**Setting the volume per atom of SnS2 (CdI2 type) by biaxial strain in the (0001) plane**

Target: a volume per atom of 23.728 Å³ for SnS2 (CdI2 type), within 0.050 Å³. Setting: biaxial strain in the (0001) plane. Method: PBE+D3 in CP2K. The available settings are limited to -2, -1, 0, +1 and +2 %.

The search opens with a run at +1 %. The result is 23.552 Å³. The current value is too low. It is known that stretching a crystal usually gives it more volume, so +2 % is the sensible next setting. It gives 23.737 Å³.

This result is within tolerance, and the search is done. By interpolation, the setting for exactly 23.728 Å³ would be about +1.95 %.